This search looks for a crystal with a minimum direct gap of 5.3 eV, within 0.2 eV, among 10 crystals of four elements. Each candidate is calculated separately with PBEsol0 as implemented in VASP. Geometries were taken from a prior relaxation with PBE. The following table lists the mean atomic mass, already known, for each candidate.

| candidate | structure | mean atomic mass (u) |
|---|---|---|
| Ba2TiSnO6 | P4mm | 53.7 |
| Mg2ScTaO6 | Fm-3m | 37.1 |
| Li2TaNbO6 | R3 | 38.4 |
| AlGaInSb3 | P3m1 | 96.1 |
| ZrTiPb2O6 | Pmm2 | 64.9 |
| HfTi2GeO8 | P2/m | 39.6 |
| CaZnPt2F12 | P-1 | 45.2 |
| CdSiSbN | P3m1 | 69.1 |
| Mg2VInO6 | Cc | 31.0 |
| Al2In4As3P3 | P3m1 | 69.2 |

Among crystals of four elements, a higher mean atomic mass has in earlier results mostly gone with a smaller minimum direct gap, and the choice is made accordingly.

Starting with Li2TaNbO6, the calculated minimum direct gap is 5.7 eV. As the result lies above the target, CaZnPt2F12 is chosen next for its higher mean atomic mass of 45.2 u. It yields 5.2 eV. This meets the target within the tolerance, and the crystal sought is thus identified.